This search runs through 10 films that contain oxygen one at a time, calculating the ionisation energy with r2SCAN in VASP, until one gives 4.4 eV within 0.1 eV. From earlier calculations, the mean nearest-neighbour distance is known for each candidate. The values are:

| candidate | crystal structure | film | mean nearest-neighbour distance (Å) |
|---|---|---|---|
| ZrHfO4(010) | Pc | 5.2 Å | 1.995 |
| ScOF(010) | P2_1/c | 7.7 Å | 2.006 |
| Na3PN2O6(010) | Imm2 | 5.2 Å | 1.595 |
| Al2O3(11-20) | R3m | 4.5 Å | 1.763 |
| NbVO4(100) | P-42_1m | 7.0 Å | 1.887 |
| CuRhO2(11-20) | R-3m | 6.1 Å | 1.865 |
| ScAsO4(110) | I4_1/amd | 7.1 Å | 1.771 |
| Mg5ZnO6(010) | Cmmm | 12.7 Å | 2.092 |
| NbAlO4(001) | C2/m | 18.5 Å | 1.858 |
| SiGeO4(110) | I4_1md | 4.3 Å | 1.735 |

Among films that contain oxygen, a larger mean nearest-neighbour distance has mostly gone with a lower ionisation energy in earlier results. The search uses this as a guide.

The first candidate is NbVO4(100). Its ionisation energy comes out as 5.6 eV. This is too high, so the next candidate has a larger mean nearest-neighbour distance: ZrHfO4(010), with 1.995 Å. It gives 7.6 eV. The result for ZrHfO4(010) runs against the expected trend. The mean nearest-neighbour distance does not fully determine the outcome. Further candidates follow. Since the value is above the target, the search moves to a larger mean nearest-neighbour distance. Mg5ZnO6(010), at 2.092 Å, yields 4.5 eV. The crystal meets the criterion, so no further candidate is needed. Total: three runs.